The band gap of crystals that contain gallium and the choice of one crystal to match a target

The exercise asked which of 16 crystals that contain gallium had a band gap of 2.7 eV, within 0.1 eV. The band gap was calculated with r2SCAN in VASP, one candidate at a time. All crystal structures had been relaxed beforehand with PBE. Before any runs were made, the mean atomic mass of every candidate was available, and the table listed it.

```json
[
  {"candidate": "Al3Ga3As2N4", "structure": "Cm", "mean atomic mass (u)": 41.33},
  {"candidate": "Ga3SbAsP", "structure": "Cm", "mean atomic mass (u)": 72.80},
  {"candidate": "NbGaPb2O6", "structure": "P4/mmm", "mean atomic mass (u)": 67.30},
  {"candidate": "GaAgSeS", "structure": "Pc", "mean atomic mass (u)": 72.16},
  {"candidate": "Ga3BSb4N8", "structure": "Pm", "mean atomic mass (u)": 51.19},
  {"candidate": "AlGa2In2N5", "structure": "C222_1", "mean atomic mass (u)": 46.61},
  {"candidate": "GaInAsN", "structure": "Pm", "mean atomic mass (u)": 68.37},
  {"candidate": "La2AlGaO6", "structure": "R-3", "mean atomic mass (u)": 47.05},
  {"candidate": "Ga5Sb2As3", "structure": "R3m", "mean atomic mass (u)": 81.69},
  {"candidate": "GaIn2P3", "structure": "Imm2", "mean atomic mass (u)": 65.38},
  {"candidate": "Zn2GaSi", "structure": "Heusler", "mean atomic mass (u)": 57.14},
  {"candidate": "ScAlGa2N4", "structure": "P3m1", "mean atomic mass (u)": 33.43},
  {"candidate": "Al3Ga2BN6", "structure": "P3m1", "mean atomic mass (u)": 26.27},
  {"candidate": "Sc2GaN3", "structure": "Immm", "mean atomic mass (u)": 33.61},
  {"candidate": "Sc2AlGaIn2N6", "structure": "Pm", "mean atomic mass (u)": 41.69},
  {"candidate": "Ga2AsN", "structure": "P3m1", "mean atomic mass (u)": 57.09}
]
```

Earlier data on crystals that contain gallium showed a higher mean atomic mass mostly paired with a smaller band gap. The next candidate was chosen with this in mind. A first run was made for GaAgSeS, giving 0.8 eV. The value lay below the target, so the search moved to a lower mean atomic mass. For Ga3BSb4N8, with 51.19 u, the calculation gave 0.8 eV. The last value fell short of the target, so Al3Ga2BN6, with its lower mean atomic mass of 26.27 u, was calculated next, giving 3.3 eV. According to a straight line through the two latest points, the target corresponded to a mean atomic mass near 32.25 u. We chose ScAlGa2N4, whose mean atomic mass of 33.43 u came closest, and obtained 2.8 eV. This crystal fell within the tolerance, so the search was complete after four runs.